# Search over share of Te replaced by Se for the wanted band gap of WTe2 (single layer)

The question for WTe2 (single layer) is at which share of Te replaced by Se its band gap reaches 1.73 eV, within 0.02 eV. We are answering it with HSE06@PBE calculations in GPAW 26.7.0. For the geometry, we relied on structures relaxed earlier with PBEsol. For now, the set of settings we can run is limited to 0, 37.5, 62.5, 87.5 and 100 %.

We started at 87.5 % and got 1.99 eV. Too high so far. To see which way the value moves, we ran a second point at 62.5 % and got 1.97 eV. The last step helped but did not reach the target, so we continued to 0 %. The result is 1.63 eV. The target sits between the values at 0 % and 62.5 %. A run at 37.5 %, between those two, gives 1.74 eV. This meets the target of 1.73 eV within the tolerance, and the search is finished.